**The pressure at which ZrNbPb2O6 (P4/mmm) reaches a chosen mean nearest-neighbour distance**

The question is which pressure gives ZrNbPb2O6 (P4/mmm) a mean nearest-neighbour distance of 2.1344 Å, to within 0.0030 Å, and it is answered by PBEsol calculations in VASP. Calculations are available only at 0, 5, 10 and 20 GPa, so the answer has to be chosen from among these settings.

We begin at 5 GPa and obtain 2.1796 Å. As the value we have is too high, we use the fact that pressure usually brings the atoms closer together to decide where to go next. This points to 10 GPa, for which the calculation gives 2.1631 Å. On a straight line through the last two points, the target lies at about 18.7 GPa. The closest setting we can use is 20 GPa, and there the result is 2.1345 Å. Since this lies within the tolerance of the target value, we stop here, having made three runs in total.

For reference, all of these runs are collected in the following table in the order they were made.

```
pressure (GPa),mean nearest-neighbour distance (Å)
5,2.1796
10,2.1631
20,2.1345
```